# Finding the biaxial strain in the (001) plane at which MgSiO3 (C2/c) reaches a target band gap

We look for the biaxial strain in the (001) plane that brings the band gap of MgSiO3 (C2/c) to 6.329 eV (tolerance 0.005 eV), using HSE06@PBE in GPAW. A prior relaxation with PBE supplies the structures used here. Runs are possible only at -0.75, 0, +0.75 and +1.5 %.

The first try uses +0.75 % and yields 6.294 eV.
The value lies below the target, and a single point gives no direction. We therefore try 0 % and get 6.329 eV.
The value falls within the tolerance. No further run is needed.